Share of O replaced by S as a route to a target volume per atom in Mg3ZnO4 (Cmmm)

For Mg3ZnO4 (Cmmm), we seek the share of O replaced by S at which the volume per atom comes to 9.30 Å³ within 0.40 Å³, using PBEsol calculations in VASP. Calculations are available only at 0, 25, 50, 75 and 100 %, so the answer must be chosen from these settings.

The first run, at 50 %, gives 13.72 Å³. The value is above the target. As a single point gives no direction, the next run is at 0 %, which yields 9.44 Å³. The result is within the tolerance, which ends the search after two runs.